I look for a refractive index of 2.354, within 0.020, among 8 crystals that contain barium. The calculations are done with PBEsol in Quantum ESPRESSO, one crystal at a time. For the structures I relied on a prior relaxation with PBE, a separate method from the one behind these numbers.

Here is the band gap of each candidate, as found in earlier calculations.

| candidate | structure | band gap (eV) |
|---|---|---|
| BaTiO3 | P4mm | 1.773 |
| BaBrF | P4/nmm | 4.730 |
| BaBrCl | P4/nmm | 4.282 |
| BaSrTi2O6 | I4mm | 1.804 |
| BaTiO3 | R3m | 2.570 |
| BaTiO3 | Amm2 | 2.344 |
| BaTiO3 | cubic perovskite | 1.711 |
| BaZrO3 | cubic perovskite | 3.082 |

Within crystals that contain barium, earlier results point to a trend: the band gap and the refractive index mostly move in opposite directions. I choose the next candidate with this in mind.

Starting with BaTiO3 (cubic perovskite), I get 2.599. The result is too high. The next candidate should have a larger band gap, so I take BaTiO3 (R3m), with 2.570 eV, and obtain 2.361. That is within the tolerance, so this is the crystal I was looking for.